## Search over shear strain between [100] and [001] for a given band gap of Al4SeC2S (I-4)

The question addressed here is at which shear strain between [100] and [001] the band gap of Al4SeC2S (I-4) comes to 2.234 eV, allowing a deviation of 0.009 eV. Calculations with DD-PBE0, run in VASP 6.6.1, are used to answer it. The crystal structures used here had already been relaxed with r2SCAN before these calculations were run. Runs can be carried out at 0, +1.8, +3.6 and +5.4 % and at no other settings.

The first run, at 0 %, gives 2.405 eV.

The search began at one end of the settings, where the result turned out too high. Only one direction was left open after that, and the following run, at +1.8 %, gave 2.376 eV.

Moving in the same direction as before, since the previous step fell short, the next run at +3.6 % yields 2.312 eV.

Drawing a straight line through the two most recent results puts the target at about +5.8 %. The closest setting that can be used is +5.4 %, which gives 2.228 eV.

With this the search was complete, since the result is within the tolerance.